The aim was to find the biaxial strain in the (001) plane at which the volume per atom of TaSiC2 (Pm) reached 12.525 Å³, within 0.030 Å³. This was answered with MACE-MPA-0 calculations in MACE. Only the settings -2, -1, 0, +1 and +2 % were available for the runs.

A first run at -2 % gave 11.993 Å³. The result up to this point was too low, and stretching a crystal usually gives it more volume. The search therefore went on with 0 %, which gave 12.284 Å³. A linear estimate from the last two runs put the target at about +1.7 %. The run was made at +2 %, the nearest available, and gave 12.581 Å³. The target lay between the results at 0 % and +2 %, so the next run was made at +1 %, between the two. It gave 12.434 Å³. The search ended without a match. The settings +1 % and +2 % are neighbours, and their results bracketed 12.525 Å³, yet both fell outside the tolerance. The nearest was +2 %, at 12.581 Å³. Linear interpolation between them placed the target at about +1.6 %.